## Setting the mean nearest-neighbour distance of Si5SnC6 (P3m1) through the choice of strain along [0001] under uniaxial stress

For Si5SnC6 (P3m1), the strain along [0001] under uniaxial stress giving a mean nearest-neighbour distance of 1.9390 Å within 0.0020 Å is located with MACE-MPA-0 calculations in MACE 0.3.16. Computations were restricted to 0, +1.5, +3 and +4.5 %.

At 0 %, the first run yields 1.9121 Å. The current value is too low, and stretching a crystal usually moves its atoms apart. Accordingly, +1.5 % is tried next and yields 1.9281 Å. A straight line through the last two runs reaches the target at about +2.5 %. The nearest available setting, +3 %, gives 1.9386 Å. This meets the target within tolerance, which ends the search.